Selenium-doped crystals screened for a prescribed change in volume per atom

A change in volume per atom of -1.4 %, within 0.3 %, is the target of this search among 9 selenium-doped crystals. For each candidate, the change in volume per atom is obtained from a separate r2SCAN calculation in GPAW 26.7.0. Values of distance to the site's neighbours from earlier calculations are given for each candidate in the following table.

<table>
<tr><th>candidate</th><th>crystal structure</th><th>defect</th><th>mean distance to neighbours (Å)</th></tr>
<tr><td>GaIn2Sb2As</td><td>P3m1</td><td>Se-doped, cell of 24 atoms</td><td>2.72</td></tr>
<tr><td>Si3Bi2O9</td><td>P6_3/m</td><td>Se-doped, cell of 28 atoms</td><td>2.24</td></tr>
<tr><td>ZnO</td><td>zinc blende</td><td>Se-doped, cell of 32 atoms</td><td>2.34</td></tr>
<tr><td>AlN</td><td>zinc blende</td><td>Se-doped, cell of 32 atoms</td><td>2.33</td></tr>
<tr><td>NbFeSb</td><td>half-Heusler</td><td>Se-doped, cell of 24 atoms</td><td>2.49</td></tr>
<tr><td>ZrOsP</td><td>P-62m</td><td>Se-doped, cell of 27 atoms</td><td>2.63</td></tr>
<tr><td>AlAgAs2P2</td><td>C2</td><td>Se-doped, cell of 24 atoms</td><td>2.69</td></tr>
<tr><td>NbWC2</td><td>P-6m2</td><td>Se-doped, cell of 32 atoms</td><td>2.51</td></tr>
<tr><td>Pb3TeS2</td><td>P-3m1</td><td>Se-doped, cell of 24 atoms</td><td>3.12</td></tr>
</table>

Earlier results for selenium-doped crystals show that those with a larger distance to the site's neighbours mostly have a smaller change in volume per atom. This is used to guide the choice of candidates. The first candidate is Se-doped ZrOsP, for which a change in volume per atom of 1.2 % is obtained. A larger distance to the site's neighbours is sought in the next candidate because the last result lies above the target. This leads to Se-doped GaIn2Sb2As, with 2.72 Å, which gives -0.4 %. The last result exceeds the target. A candidate with a larger distance to the site's neighbours is therefore calculated: Se-doped Pb3TeS2 (3.12 Å), which yields -1.3 %. This crystal is therefore accepted as the one looked for, and the search is concluded.